Among 11 crystals of three elements, I look for one whose bulk modulus is 61 GPa within 10 GPa. Each candidate gets its own PBEsol calculation in the unnamed plane-wave code. The table gives the mean nearest-neighbour distance of each candidate, taken from earlier calculations.

```
candidate,structure,mean nearest-neighbour distance (Å)
HfTaC2,P4/mmm,2.254
RbAg2I3,Cmcm,2.965
InAlN2,P3m1,1.953
Ti3NbC4,Pm-3m,2.169
Ce2ZrS6,P-3m1,2.696
Hf2TaC3,P-3m1,2.260
In5Sb2P3,I-4m2,2.621
Zn2CdO3,P3m1,1.991
Na5BrCl4,I4/mmm,2.791
NbWO4,Cmmm,1.990
GaInSb2,R-3m,2.893
```

The choice follows what earlier results show for crystals of three elements, namely that the bulk modulus tends to fall as the mean nearest-neighbour distance rises. My first run is for HfTaC2, and the result is 297 GPa. Too high, so I move to a larger mean nearest-neighbour distance and pick GaInSb2 (2.893 Å). The result is 60 GPa. That matches the target of 61 GPa within the tolerance, and I stop after two runs.